Dependence of the mean nearest-neighbour distance of AlBP2 (P3m1) on biaxial strain in the (0001) plane

This section determines the biaxial strain in the (0001) plane for which the mean nearest-neighbour distance of AlBP2 (P3m1) is 2.0868 Å within 0.0010 Å. All runs use r2SCAN in VASP. Runs are available at -2, -1, 0, +1 and +2 % and at no intermediate or further settings.

The run at 0 % is the first and gives 2.1000 Å. So far the result is too high. From physics, stretching a crystal usually moves its atoms apart. Accordingly, -1 % was run next, and it gave 2.0933 Å. A linear estimate from the last two results gives about -2.0 %. The closest setting that can be used is -2 %, and it gives 2.0866 Å. This is within the tolerance, so the search ends after three runs.